This section seeks the biaxial strain in the (001) plane that brings the mean nearest-neighbour distance of Li2GaRh (F-43m) to 2.598 Å within 0.001 Å, using a series of rev-vdW-DF2 calculations in CP2K 2026.2. The set of settings at which calculations were possible is limited to -2.4, -1.2, 0, +1.2 and +2.4 %.

The starting point is 0 %, for which the calculation returns 2.590 Å. The search has so far produced a value that is too low. As stretching a crystal usually moves its atoms apart, the next run is made at +1.2 %, which returns 2.598 Å. The result is therefore within the tolerance, and the search concludes.